**Locating a crystal with a set minimum direct gap among crystals that contain phosphorus**

This report covers a search among 10 crystals that contain phosphorus for a minimum direct gap of 2.430 eV within 0.050 eV. Each candidate is calculated separately with PBE0@PBE in GPAW. Relaxation of the structures had been done separately with PBE. The table below gives the mean atomic mass of every candidate, known in advance.

```
candidate	mean atomic mass (u)
Al2GaP3 (Imm2)	36.10
Zn4PTe2Br (Pmm2)	78.45
Ga2B3P2N3 (Cm)	27.58
K2Zn3P2Cl2 (Ima2)	45.24
AlGa5As3P3 (Pm)	57.77
Al5GaP6 (P31m)	32.54
AlGa2P3 (I-4m2)	43.23
Al2Ga3InP6 (Cm)	46.98
B3SbAsP (P3m1)	43.35
AlInP2 (P3m1)	50.94
```

For crystals that contain phosphorus, earlier results link a higher mean atomic mass to a mostly smaller minimum direct gap. The next candidate is chosen on that basis.

Run 1: AlInP2, 2.915 eV. Above target. The next candidate, AlGa5As3P3, has a higher mean atomic mass of 57.77 u and returns 2.427 eV. This is the crystal that was looked for, and the search ends.